# Finding a chosen effective hole mass among crystals that contain germanium

Goal: among 12 crystals that contain germanium, find one with an effective hole mass of 0.494 mₑ (tolerance 0.100 mₑ). Each candidate is calculated separately in the unnamed code at the r2SCAN level.

Earlier calculations give the minimum direct gap of each candidate:

\begin{tabular}{lr}
\hline
candidate & minimum direct gap (eV) \\
\hline
Mg2TiGeO6 (C2/m) & 2.85 \\
Si3GeO8 (Immm) & 4.85 \\
ZnCuAgGeS4 (I-4) & 0.73 \\
Mg2GeSnS6 (R3) & 1.69 \\
HfGe5N8 (R-3m) & 1.39 \\
ScGaSiGeO7 (P1) & 4.66 \\
Hf2SiGeO8 (I-4m2) & 5.69 \\
HfGeO4 (Pmn2\_1) & 2.82 \\
SiGe (P2\_1/m) & 0.86 \\
In2Ge2O7 (Fd-3m) & 2.13 \\
GeSn3O8 (C2/m) & 1.76 \\
Zn2GeSnAs4 (I-4) & 0.48 \\
\hline
\end{tabular}

Earlier results for crystals that contain germanium show that those with a larger minimum direct gap mostly have a larger effective hole mass. This guides the choice.

Beginning with Si3GeO8 gives 1.265 mₑ.

Since the value is too high, a crystal with a smaller minimum direct gap is chosen next. This is Mg2TiGeO6, with 2.85 eV, and it gives 1.013 mₑ.

The result is above target. Next comes In2Ge2O7, whose minimum direct gap is smaller at 2.13 eV, and it gives 1.878 mₑ.

For In2Ge2O7 the value went the wrong way. The minimum direct gap alone does not decide the outcome. To bring the value down, Zn2GeSnAs4 is chosen (minimum direct gap 0.48 eV, smaller). Result: 0.081 mₑ.

Drawing a straight line through the two latest points gives a minimum direct gap of roughly 0.86 eV. SiGe, with 0.86 eV, is nearest and yields 0.156 mₑ.

To bring the value up, HfGe5N8 is chosen (minimum direct gap 1.39 eV, larger). Result: 0.446 mₑ.

The value for HfGe5N8, 0.446 mₑ, meets the target.